Which of these 12 crystals that contain zinc reaches a minimum direct gap of 1.37 eV, within 0.20 eV? We find out by running HSE06@PBE in GPAW on one candidate after another. The structures used here had already been relaxed with PBEsol. Each candidate's mean atomic mass is known in advance, and the table lists it.

| candidate | structure | mean atomic mass (u) |
|---|---|---|
| Zn3SeS2 | Imm2 | 57 |
| MgZn7Se8 | Pm | 70 |
| ZnHgS2 | R3m | 83 |
| SrZn2N2 | P-3m1 | 49 |
| Hf4Zn3SnO12 | Im-3 | 61 |
| MgZn3Hg2S6 | Cm | 68 |
| Mg2Zn2SeS3 | P3m1 | 44 |
| ZnBe2CdO4 | Pm | 32 |
| ZnIn2Te4 | I-4 | 115 |
| CaZnSi2O6 | C2/c | 26 |
| Zn3CdSeS3 | R3m | 60 |
| ZnN2O6 | Pa-3 | 21 |

Earlier results give a guide for crystals that contain zinc: when the mean atomic mass is higher, the minimum direct gap is mostly smaller. We begin with SrZn2N2, which gives 1.78 eV. Since the result is above the target, we pick Zn3CdSeS3, with a higher mean atomic mass of 60 u. Result: 2.57 eV. Contrary to the tendency, the result for Zn3CdSeS3 moves away from the target. Other factors besides the mean atomic mass matter, and we go on. Since the result is above the target, we pick ZnHgS2, with a higher mean atomic mass of 83 u. Result: 1.40 eV. ZnHgS2 meets the target with 1.40 eV, after three runs in total.